**Determination of the pressure yielding a specified volume per atom for Ba2TaBiO6 (R-3)**

A volume per atom of 13.84 Å³, within 0.09 Å³, was sought for Ba2TaBiO6 (R-3) by varying the pressure. All runs were performed with PBEsol in the unnamed code. Calculations can be performed only at the following settings: 0, 5, 10, 15 and 20 GPa.

A first run was made at 0 GPa and gave 15.53 Å³. The result up to this point was too high. This, together with the fact that pressure lowers the volume per atom, led to 10 GPa being calculated next, and 14.55 Å³ was obtained. A straight line through the last two runs reaches the target at about 17.2 GPa. The nearest available setting, 15 GPa, gave 14.15 Å³. By a linear estimate, the target is reached at about 18.9 GPa. The run at the nearest setting, 20 GPa, yielded 13.81 Å³. The value agrees with the target of 13.84 Å³ within the tolerance, and the search was therefore stopped after four runs.

A complete list of the runs, arranged in order of execution, is given in the following table.

\begin{tabular}{lr}
\hline
pressure (GPa) & volume per atom (Å³) \\
\hline
0 & 15.53 \\
10 & 14.55 \\
15 & 14.15 \\
20 & 13.81 \\
\hline
\end{tabular}